Looking for the pressure that puts the lattice parameter a of TiTaN2 (P-6m2) at 2.9244 Å to within 0.0010 Å, using PET-MAD-S 1.6 calculations in UPET. The available settings are limited to 0, 2, 4 and 8 GPa, and the answer must be sought among these.

At 0 GPa the first run comes out at 2.9310 Å.

4 GPa is the next setting to try, since the current value is too high and pressure usually shortens the lattice parameters. It comes out at 2.9175 Å.

The linear estimate says about 2.0 GPa. We ran the nearest available setting, 2 GPa, and got 2.9242 Å.

That is within the tolerance, so the search stops here after three runs.